At what biaxial strain in the (001) plane does the strain normal to the plane of TiNbAl2Ru4 (P4/mmm) come to 0.87 %, within 0.20 %? To answer this, we carried out vdW-DF calculations with SIESTA 5.4.2. Runs could be performed only at -2, -1, +1 and +2 %.

The first run, at +2 %, gives -1.47 %. Our value is too low. We know that a crystal that is stretched in a plane usually gets thinner across it, so the next setting to try is -1 %, and it yields 0.84 %. This value is close enough to the target of 0.87 %, and no further runs are needed.